At which share of Se replaced by S does the band gap of RbBSe3 (P2_1/c) reach 1.801 eV, within 0.040 eV? Calculations with PBEsol in GPAW 26.7.0 answer this. The runs are limited to 0, 25, 58.3, 83.3 and 100 %.

A run at 83.3 % comes first. It gives 1.970 eV. The value is too high. With one point the direction is unclear. At 58.3 %, the second run gives 1.800 eV. With 1.800 eV at 58.3 %, the target is met after two runs.